The aim of this part is to find the pressure at which the minimum direct gap of InP (zinc blende) reaches 0.712 eV, to within 0.020 eV, using LDA calculations in Quantum ESPRESSO 7.5. Only the settings 0, 1.5, 3 and 6 GPa were available for the runs.

At 1.5 GPa, the first calculation gives 0.668 eV.

This value is lower than the target, and to find out which way to go a second run was made at 3 GPa, which gives 0.765 eV.

Neither 1.5 GPa nor 3 GPa meets the tolerance, although the target of 0.712 eV lies between their results and the two settings are neighbours. The closest result is 0.668 eV, from 1.5 GPa. Drawing a straight line between both results gives about 2.2 GPa for the target.